# Screening crystals of space group R-3 for band gap

Calculations with PBE in FLEUR determine the band gap of 9 crystals of space group R-3, one at a time, until one comes to 5.522 eV, within 0.200 eV.

The mean atomic mass is already known for each candidate:

```
candidate    mean atomic mass (u)
Ge                             73
MgGeO3                         29
HfTeH2O6                       40
La2HfPbO6                      76
Sc4ZrTi2O12                    29
MgSnO3                         38
TaNbAg2O6                      59
CaSnF6                         34
MgSiO3                         20
```

Among crystals of space group R-3, a higher mean atomic mass has mostly gone with a smaller band gap in earlier results. The search uses this to pick the next candidate. A first calculation for HfTeH2O6 yields 2.639 eV. Since the value is below the target, MgSiO3 is chosen for its lower mean atomic mass of 20 u. Its result is 5.714 eV. The crystal matches the target of 5.522 eV. The search ends after two runs.